The question is at which strain along [100] under uniaxial stress the density of Cu5AgSn2 (Pm) reaches 9.485 g/cm³, to within 0.004 g/cm³. We answer it by calculation with PET-OMAD-S in UPET 0.3.1. We should keep in mind that runs can only be made at the following settings: -1.5, -0.75, 0, +0.75 and +1.5 %.

Starting at 0 %, we find 9.448 g/cm³. The value so far is too low. Since stretching a crystal usually lowers its density, the next setting should lie on the side this indicates, and so we take -1.5 %, which gives 9.487 g/cm³. That meets the tolerance, and we can stop after two runs. If we interpolate between the runs, the value of exactly 9.485 g/cm³ falls near -1.423 %.